Among 11 crystals of space group P2_1/m, one with a minimum direct gap of 1.366 eV (tolerance 0.080 eV) is sought. Candidates are calculated one by one using rev-vdW-DF2 in CP2K. The candidates and their mean nearest-neighbour distances, as obtained in earlier calculations, are listed here.

| candidate | mean nearest-neighbour distance (Å) |
|---|---|
| HfTiN2Cl2 | 2.19 |
| BaZrAl2O6 | 1.88 |
| HfS3 | 2.34 |
| Ge2TeSe | 2.69 |
| GeSnSeS | 2.58 |
| Sn2TeSe | 2.89 |
| Pb2TeSe | 3.16 |
| V2O5 | 1.71 |
| PbSeO3 | 1.91 |
| TiS3 | 2.26 |
| Mo2SeS3 | 2.44 |

The choice of candidates follows a trend seen earlier for crystals of space group P2_1/m. Where the mean nearest-neighbour distance is larger, the minimum direct gap is mostly smaller.

1. V2O5 is calculated first and gives 1.702 eV.
2. This is too high, so a crystal with a larger mean nearest-neighbour distance is next: BaZrAl2O6, with 1.88 Å. It gives 2.568 eV.
3. BaZrAl2O6 deviates from the expected trend: its value moved away from the target. Mean nearest-neighbour distance alone does not determine the outcome. Continuing. Since the result is above target, GeSnSeS is chosen for its larger mean nearest-neighbour distance of 2.58 Å. It gives 1.040 eV.
4. Fitting a straight line to the last two results gives a mean nearest-neighbour distance near 2.43 Å. Mo2SeS3, with 2.44 Å, is closest among those left and returns 1.359 eV.

This crystal meets the target, and no further candidates need to be checked.